**Biaxial strain in the (100) plane as a means to set the mean nearest-neighbour distance of MnFeNi2 (Pmmm)**

We determine, with PET-OMat-S in UPET 0.3.1, the biaxial strain in the (100) plane at which MnFeNi2 (Pmmm) attains a mean nearest-neighbour distance of 2.4981 Å to within 0.0020 Å. The accessible settings are restricted to -2, -1, 0, +1 and +2 %.

A first calculation at 0 % yields 2.5089 Å. The value is too high. Since stretching a crystal usually moves its atoms apart, the next setting is −2 %, which gives 2.4850 Å.

From a straight line through the last two points, the target lies near −0.9 %. The run at −1 %, closest to it, yields 2.4967 Å. This is within tolerance of the target, and no further runs are needed.